A target volume per atom among crystals that contain aluminium

The task is to find, among 13 crystals that contain aluminium, a crystal whose volume per atom is 27.802 Å³ within 0.500 Å³. The calculations use MACE-MPA-0 in MACE 0.3.16. They are done one candidate at a time. The mean atomic mass is available for all candidates:

```
candidate           mean atomic mass (u)
TiAl2Mo3C2 (P3m1)                     52
Ti6ZnAlC2 (P4/mmm)                    40
AlCuAs2P2 (C2)                        50
Eu2Al3Ga (R-3m)                       76
Al2Ga2As3P (Cm)                       56
Al2Ga2SbAs3 (Cm)                      67
TiAlCoRh (P4mm)                       59
TaAl8CuRh2 (Cmmm)                     56
La2Al2GaAs (Imm2)                     79
Al2Ga3Bi2As3 (R3m)                    91
ZnAl4CdO8 (F-43m)                     30
Al3InB2As6 (Cm)                       56
Al4InPb (P2/m)                        72
```

For crystals that contain aluminium, mean atomic mass and volume per atom tend to rise together. A higher mean atomic mass mostly means a larger volume per atom. This trend steers the search.

1. We calculate La2Al2GaAs first. Its volume per atom is 23.512 Å³.
2. The result is too low. Al2Ga3Bi2As3 has a higher mean atomic mass, namely 91 u. It comes out at 27.601 Å³.

This is the crystal we wanted. No further candidates are needed.